At which biaxial strain in the (100) plane does the strain normal to the plane of Hf3Ti2N5 (C2/m) reach −0.6 %, within 0.1 %? Calculations with PET-OMAD-S in UPET answer this. Calculations are available only at -1.5, -0.75, +0.75 and +1.5 %.

At −1.5 %, the first result is 1.3 %. The result so far was too high. Since a crystal that is stretched in a plane usually gets thinner across it, the next run used +0.75 %. It gave −0.6 %. This is within the tolerance, and the search ended.